Using VASP 6.6.1 with PBE+D3(BJ), we search for the strain along [001] under uniaxial stress at which InSb (zinc blende) reaches a uniaxial stress of -0.6 GPa, within 0.1 GPa. Calculations are available only at the following settings: -2, -1, +1 and +2 %.

At +2 %, the first calculation gives 0.7 GPa. The value so far is too high. Since more stretching needs more tensile stress, the next setting should lie on the side this indicates, so we try +1 %. It gives 0.3 GPa. Taking the last two runs and joining them with a straight line, we expect the target at roughly -1.2 %. The closest available setting, -1 %, gives -0.3 GPa. If we draw a straight line through the last two results, it meets the target near -2.0 %. We run at -2 %, the closest setting available, and obtain -0.6 GPa. That is close enough to -0.6 GPa, and the search stops after four runs.